Searching crystals that contain germanium for a given minimum direct gap

Which of 11 crystals that contain germanium has a minimum direct gap of 3.08 eV? A deviation of up to 0.10 eV is accepted. The minimum direct gap is computed with r2SCAN in the unnamed code, for one crystal after another. The structures used here come from a prior relaxation with PBEsol.

Each candidate's mean atomic mass is available before the search starts. The values are as follows.

<table>
<tr><th>candidate</th><th>structure</th><th>mean atomic mass (u)</th></tr>
<tr><td>Ge3CO8</td><td>C2</td><td>29.82</td></tr>
<tr><td>SiGe5N8</td><td>Pm</td><td>35.95</td></tr>
<tr><td>Li4Zn2SiGeO8</td><td>Pm</td><td>24.20</td></tr>
<tr><td>Li4Mg2SiGeO8</td><td>Pm</td><td>19.07</td></tr>
<tr><td>GeSn2N4</td><td>Pm</td><td>52.30</td></tr>
<tr><td>ZrTiGe2O6</td><td>Pmm2</td><td>38.03</td></tr>
<tr><td>HfGeN2</td><td>R3m</td><td>69.78</td></tr>
<tr><td>SiGe7</td><td>Cm</td><td>67.06</td></tr>
<tr><td>Li4Hg2SiGeO8</td><td>Pm</td><td>41.10</td></tr>
<tr><td>Li4Cd2SiGeO8</td><td>Pm</td><td>30.08</td></tr>
<tr><td>SiGe</td><td>R3m</td><td>50.36</td></tr>
</table>

The choice of candidates is guided by earlier results for crystals that contain germanium. In these, the minimum direct gap is mostly smaller when the mean atomic mass is higher. Li4Mg2SiGeO8 is calculated first. It gives 5.03 eV. The value exceeds the target. A crystal with a higher mean atomic mass is chosen next: ZrTiGe2O6, at 38.03 u. It gives 2.45 eV. From the two latest results, a linear estimate puts the target at a mean atomic mass of 33.40 u. The next candidate is SiGe5N8, whose mean atomic mass is 35.95 u. The calculation gives 3.01 eV. This crystal is the one that was looked for. The search ends here.